For GaFe2Co3 (P4/mmm), the biaxial strain in the (100) plane is varied until the in-plane stress equals -4.725 GPa within 0.600 GPa. Each run is a PET-OMat-S calculation in UPET 0.3.1. Calculations can be carried out for -3, -1.5, +1.5 and +3 % only, and at no other setting.

Run 1 at +1.5 %: 3.038 GPa. The current value is too high. Since more stretching needs more tensile stress, the next run uses -1.5 %. It gives -2.731 GPa.

By a linear estimate, the target lies at about -2.5 %. Running at the nearest available setting, -3 %, gives -5.050 GPa. This is within tolerance of the target, and the search ends.